At which strain along [110] under uniaxial stress does the minimum direct gap of AlP (zinc blende) come to 4.079 eV, within 0.010 eV? I answered this with G0W0@PBE calculations in ABINIT 10.8.3. Before these calculations, the crystal structures were relaxed with PBEsol. The available settings are -4.5, -3, -1.5 and 0 %. No runs are possible between or beyond these values.

I started at 0 %, which gave 4.128 eV.

Starting from the extreme setting gave a result above the target, so there was only one direction left to go. I moved to −1.5 %, and the result was 4.079 eV.

Since this lies within the tolerance, no further runs were needed. The search took two runs in total.